## Strain along [001] under uniaxial stress as a means to set the maximum zone-centre phonon frequency without LO shift of SiGe3 (P-4m2)

This search seeks the strain along [001] under uniaxial stress at which the maximum zone-centre phonon frequency without LO shift of SiGe3 (P-4m2) equals 439.58 cm⁻¹ within 0.80 cm⁻¹, computed with Tersoff in LAMMPS. Calculations are available only at -1, 0, +1 and +2 %.

We begin at 0 % and obtain 434.23 cm⁻¹. A second point is needed, as the value is too low and its trend unknown. At −1 %, it is 439.07 cm⁻¹. The target is reached at −1 %, with 439.07 cm⁻¹.